## Which of the crystals that contain germanium has the wanted formation energy

Here are 9 crystals that contain germanium. We want one whose formation energy comes to -1.8312 eV/atom, within 0.0700 eV/atom. Candidates are calculated one after another with PBEsol in Quantum ESPRESSO. The volume per atom of every candidate is known from previous calculations. Here they are.

\begin{tabular}{lrr}
\hline
candidate & structure & volume per atom (Å³) \\
\hline
BaAlGeH & P3m1 & 20.697 \\
SiGe & P-6m2 & 21.215 \\
Ge3SnO8 & P2 & 9.896 \\
SiGe2Sn & R3m & 24.735 \\
MgCdGeSnO6 & R3 & 11.369 \\
CaGaGeH & P3m1 & 16.861 \\
TaSi2Ge2C & P3m1 & 15.351 \\
Ge4SnSe5 & Cm & 22.892 \\
GeSn3Te3Se & R3m & 29.317 \\
\hline
\end{tabular}

Among crystals that contain germanium, a larger volume per atom usually goes with a higher formation energy. The search uses this as a guide.

1. We start with CaGaGeH. The calculation gives -0.4910 eV/atom.
2. This is above the target. A candidate with a smaller volume per atom should help, and MgCdGeSnO6 has one, at 11.369 Å³. Its result is -1.8380 eV/atom.

This crystal is the one the search was looking for.